In search of the right strain along [001] under uniaxial stress: the volume per atom of Th2CeO6 (Immm)

Calculations with PBEsol, performed in the unnamed code, are used to locate the strain along [001] under uniaxial stress at which Th2CeO6 (Immm) has a volume per atom of 13.996 Å³, within 0.008 Å³. Calculations are available only at the following settings: -1.6, -0.8, 0, +0.8 and +1.6 %.

A first calculation at +0.8 % yields 13.959 Å³.

It is well established that stretching a crystal usually gives it more volume. As the current result was too low, the setting +1.6 % was the sensible next choice, and it returned 14.001 Å³.

The result falls within the tolerance, which concludes the search.

For exactly 13.996 Å³, interpolation between the runs gives a setting of about +1.505 %.